Crystals that contain scandium screened by elastic constant C11

Among 9 crystals that contain scandium, one is sought whose elastic constant C11 lies within 7.0 GPa of 421.6 GPa. Each candidate is calculated in turn with PBEsol in the unnamed plane-wave code.

For each candidate, the volume per atom is already available from previous calculations, as follows.

```
candidate	volume per atom (Å³)
ScGaO3 (P6_3cm)	10.819
Ba2ScSbO6 (P4/mmm)	13.824
ScGaAs2O8 (P-4)	18.507
Sc2AsS (R-3m)	18.438
ScIn3C3 (P-6m2)	17.484
YScInN3 (I4mm)	12.765
Sc3GaN4 (R-3m)	10.700
ScInCu (P6_3/mmc)	18.149
ScTaMnCo (P4mm)	14.261
```

For crystals that contain scandium, previous results show that the elastic constant C11 is mostly lower where the volume per atom is larger. The next candidate is chosen with this in mind. Candidate 1: ScGaAs2O8. Result: 38.2 GPa. This is too low, so a crystal with a smaller volume per atom is taken next: Sc3GaN4, with 10.700 Å³. It gives 424.0 GPa. This crystal meets the target of 421.6 GPa, which concludes the search after two runs.